## Exercise: the minimum direct gap of In2AsP (P-4m2) as a function of the strain along [001] under uniaxial stress

For In2AsP (P-4m2), we look for the strain along [001] under uniaxial stress at which the minimum direct gap comes to 1.07 eV, allowing a deviation of 0.01 eV. Each run uses B3LYP in PySCF 2.15.1. Before these calculations, all structures were relaxed with a different method, PBEsol. Calculations are available only at the following settings: 0, +0.75, +1.5 and +2.25 %.

At 0 %, the first result is 1.09 eV.

Here the first result is too high, and it came from an extreme setting. That leaves settings on one side only. Taking +1.5 % next, we obtain 1.03 eV.

Drawing a straight line through the last two points gives an estimate of about +0.50 %. We run the nearest setting, +0.75 %, and get 1.07 eV.

We have reached the target of 1.07 eV within the tolerance, so we stop.